AlGaIn2O6 (P-6m2): adjusting the biaxial strain in the (0001) plane to match a given band gap

Here is a search problem. For AlGaIn2O6 (P-6m2), at which biaxial strain in the (0001) plane does the band gap come to 1.79 eV within 0.01 eV? The runs use PBE in VASP 6.6.1. Keep in mind that results can be obtained for -2.25, -1.5, -0.75 and 0 % only, so those are the settings we can check.

We start at 0 %. The result is 1.61 eV. We began at one end of the range and got a value below the target. The search can only continue in one direction now. Trying -0.75 % gives 1.67 eV. From the last two results, a straight line suggests about -2.25 %. So we try -2.25 %, the nearest available setting. The result is 1.79 eV. We are within the tolerance now, and the search stops.